We look among 11 crystals that contain zinc for one with a minimum direct gap of 1.336 eV, within 0.100 eV. The candidates are calculated one after the other with PBE+D3, using GPAW 26.7.0. The geometries were not relaxed with the method used here but beforehand with PBE. The mean atomic mass of each candidate is known already. The values are these:

```
candidate,mean atomic mass (u)
ZnBe3O4 (Amm2),20
MgZnHgTe3 (P3m1),112
MgZn3O4 (Cm),36
MgZnF4 (P-42_1m),28
Zn2Cd4Te3Se3 (Cm),100
ZnHg2Te3 (C2),142
MgZn2CdO4 (Pm),41
ZnCdTe2 (P3m1),108
Cs2Zn3TeN2 (P6/mmm),77
Cs2Zn3SN2 (P6/mmm),65
ZnHgPbTe3 (P3m1),143
```

Within crystals that contain zinc, earlier calculations suggest that a higher mean atomic mass usually comes with a smaller minimum direct gap. That tendency guides which candidate is tried next. Starting with Zn2Cd4Te3Se3, we obtain a minimum direct gap of 0.467 eV. As the result lies below the target, the next choice is Cs2Zn3TeN2, with a lower mean atomic mass of 77 u. It gives 0.420 eV. With Cs2Zn3TeN2 the value moved in the wrong direction, which shows that mean atomic mass does not decide everything. The search continues. Since the value falls short of the target, the next candidate should have a lower mean atomic mass. This is MgZn2CdO4, at 41 u, which yields 0.757 eV. The result is below the target. We therefore move to a lower mean atomic mass and take MgZnF4 (28 u), which gives 5.003 eV. Assuming a straight line through the last two results gives an estimated mean atomic mass of 39 u. Of the candidates still open, MgZn3O4, with 36 u, is closest. It gives 1.278 eV. This crystal is therefore the one we were looking for, and no further candidates need checking.